**Reaching a target volume per atom for NaLaZr2O6 (P4/mmm) by adjusting the pressure**

In this example we search for a value of the pressure. At that value, the volume per atom of NaLaZr2O6 (P4/mmm) should be 13.91 Å³, give or take 0.03 Å³. We use SevenNet-0 in SevenNet for every run. Keep in mind that only a few settings are available. They are 0, 2, 4 and 6 GPa.

The first run is at 0 GPa. It gives 14.40 Å³. The current value is too high. Here the physics helps, since pressure lowers the volume per atom. The next setting is therefore 2 GPa. It gives 14.23 Å³. Let us use a straight line through the last two results. It suggests about 5.8 GPa. The closest setting we can run is 6 GPa. The result there is 13.90 Å³. This is within the tolerance. So the search stops here.